## Matching a wanted ionisation energy within films with (11-20) faces that contain sulfur

Among 10 films with (11-20) faces that contain sulfur, we seek one whose ionisation energy equals 6.98 eV within 0.09 eV, evaluating the candidates one after another with HSE06@PBE in GPAW 26.7.0. Before these calculations, the structures had been relaxed with LDA.

The table below gives the band gap of each candidate, taken from earlier calculations.

```
candidate        crystal structure    film  band gap (eV)
Pb3TeSeS(11-20)               P3m1   8.6 Å            1.5
Mg2SeS(11-20)                  R3m  10.1 Å            3.9
MgSnSeS(11-20)                 R3m   5.9 Å            2.3
MgSnTeS(11-20)                 R3m  18.3 Å            0.8
MgCdS2(11-20)                 P3m1   8.1 Å            3.6
Zn2SeS(11-20)                 P3m1   9.6 Å            3.4
Zn4SeS3(11-20)                P3m1   3.8 Å            4.2
Zr2SN2(11-20)             P6_3/mmc   7.1 Å            2.7
Pb2SeS(11-20)                  R3m   6.3 Å            0.9
MgHgS2(11-20)                  R3m   4.1 Å            3.6
```

The choice of candidates was guided by earlier results for films with (11-20) faces that contain sulfur, in which a larger band gap mostly came with a higher ionisation energy.

The search starts with MgHgS2(11-20), for which the ionisation energy is 6.81 eV. This is too low, so a crystal with a larger band gap comes next: Mg2SeS(11-20), whose band gap is 3.9 eV. It gives 6.83 eV. The value falls short of the target, so the next candidate has a larger band gap. This is Zn4SeS3(11-20), with 4.2 eV, and it gives 6.98 eV. Its value matches the target of 6.98 eV within the tolerance, so this crystal is the one the search was looking for.